Which of 12 crystals that contain barium has a formation energy of -1.7264 eV/atom, within 0.1000 eV/atom? We calculate the formation energy one candidate at a time with PBEsol in VASP.

Earlier calculations provide the following values of volume per atom for the candidates.

| candidate | volume per atom (Å³) |
|---|---|
| Ba3Al3Si2GeH3 (R3) | 20.416 |
| BaSrLa2Cu2B2O10 (P4) | 12.479 |
| Ba2SrIrO6 (Fm-3m) | 15.449 |
| BaTi2SnO6 (P4/mmm) | 12.268 |
| BaSrW2O6 (P4/mmm) | 12.828 |
| BaCaScTaO6 (F-43m) | 13.303 |
| Ba2Zr2Te3Se3 (Amm2) | 30.173 |
| BaCa2BiN (P4/mmm) | 26.797 |
| BaSrZr2O6 (R3m) | 14.407 |
| BaSrNiAsO6 (F-43m) | 11.573 |
| Ba2ZrTiO6 (Fm-3m) | 13.514 |
| BaLiCuO2 (P-4m2) | 15.783 |

Earlier results for crystals that contain barium show that a larger volume per atom mostly goes with a higher formation energy. This guides the choice.

We start with BaSrNiAsO6, which gives -1.8604 eV/atom. This is too low, so we pick a crystal with a larger volume per atom: BaSrLa2Cu2B2O10, at 12.479 Å³. It gives -2.5766 eV/atom. BaSrLa2Cu2B2O10 does not follow the rule of thumb and lands further off. The volume per atom is not the whole story. We go on. Since the result is too low, the next candidate has a larger volume per atom: BaLiCuO2, at 15.783 Å³, giving -1.7098 eV/atom. That matches -1.7264 eV/atom. The search ends after three runs.